## Search over biaxial strain in the (0001) plane for a prescribed volume per atom of KSbN2O8 (R-3)

Using GPAW 26.7.0 with PBE, we determined which biaxial strain in the (0001) plane brings the volume per atom of KSbN2O8 (R-3) to 12.516 Å³, allowing a deviation of 0.040 Å³. Runs are available at -3, -1.5, 0, +1.5 and +3 % and at no other settings.

We began at 0 %, which yields 12.323 Å³. The current value is too low. As stretching a crystal usually gives it more volume, the appropriate next setting is +1.5 %, and this yields 12.500 Å³. As this falls within the tolerance, the search stops, having taken two runs in total.